# Searching crystals that contain arsenic for a target minimum direct gap

This record asks which of 10 crystals that contain arsenic has a minimum direct gap of 0.89 eV, to within 0.02 eV. The minimum direct gap is calculated for one candidate at a time with HISS+SOC in the unnamed code. Structures were taken as relaxed with r2SCAN prior to the calculations reported here. Each candidate's mean atomic mass, known in advance, is as follows.

\begin{tabular}{lrr}
\hline
candidate & structure & mean atomic mass (u) \\
\hline
Ga3In2As5 & I-4m2 & 81.34 \\
Ga2InAs2P & P3m1 & 72.51 \\
GaIn3As4 & Pmm2 & 89.23 \\
In2AsP & P3m1 & 83.88 \\
CuPbAsO4 & P-1 & 58.52 \\
Ga2SbAs & Pmn2\_1 & 84.03 \\
In5Sb2As3 & Imm2 & 104.24 \\
Ga5Sb2As3 & Imm2 & 81.69 \\
In2AgAsSe2 & I-4m2 & 95.06 \\
Ga5SbAs3P & R3m & 72.61 \\
\hline
\end{tabular}

Earlier results for crystals that contain arsenic show that those with a higher mean atomic mass mostly have a smaller minimum direct gap, and this guided the choice of candidates. First candidate: CuPbAsO4, 3.85 eV. Too high. Moving to a higher mean atomic mass, the search takes In2AgAsSe2, at 95.06 u, which returns 0.80 eV. On a linear estimate the target corresponds to a mean atomic mass of about 93.98 u. Among those left, GaIn3As4 lies closest with 89.23 u. Its result is 0.69 eV. Against expectation, GaIn3As4 took the result away from the target. Clearly more than mean atomic mass is involved. The search proceeds with the remaining candidates. To bring the value up, a candidate with a lower mean atomic mass is needed. Ga2SbAs, whose mean atomic mass is 84.03 u, gives 0.90 eV. The result lies within the tolerance, which makes this the crystal being looked for.